Search among crystals of space group Pm-3m for a target shear modulus

To find which of 14 crystals of space group Pm-3m reaches a shear modulus of 70.16 GPa within 4.00 GPa, we ran PET-OMat-S calculations in UPET, one candidate at a time.

Each candidate's volume per atom had been calculated earlier. These values are given below.

| candidate | volume per atom (Å³) |
|---|---|
| In4C3N | 13.71 |
| Y4PN3 | 16.98 |
| Al4SbAs3 | 20.15 |
| MgNi3C | 11.05 |
| Sc3PbB | 20.55 |
| TiMo3N4 | 10.02 |
| Cr3CuN | 10.82 |
| Cd4Te3S | 27.03 |
| Al8CoNi3 | 15.19 |
| Cr4C3N | 8.54 |
| HgRu3C | 13.80 |
| Cd3CoO4 | 12.90 |
| Ag3SbTe4 | 26.76 |
| GaBi3Br3 | 33.36 |

We used a trend from earlier results for crystals of space group Pm-3m: those with a larger volume per atom mostly have a lower shear modulus.

1. For Y4PN3, the first candidate, the result was 86.86 GPa.
2. The value was above the target. We moved to a larger volume per atom and took Sc3PbB (20.55 Å³), which gave 68.43 GPa.

So this was the crystal in question, found after two runs.